Using MACE-MPA-0 in MACE, the strain along [001] under uniaxial stress was adjusted from run to run to bring the volume per atom of AlGa2InO6 (Cm) to 11.40 Å³, within 0.01 Å³. The available settings are limited to -2, -1, 0, +1 and +2 %.

The search begins at 0 %, which yields 11.44 Å³. It is known that stretching a crystal usually gives it more volume. As the value at this point was too high, -2 % was chosen next and returned 11.36 Å³. On a straight-line estimate the target falls at about -1.0 %, so the next run is at the nearest setting, -1 %. It gives 11.40 Å³. This is within the tolerance of the target, so the search ends here.

The following table sets out each of these runs in turn, from first to last.

```
strain (%),volume per atom (Å³)
0,11.44
-2,11.36
-1,11.40
```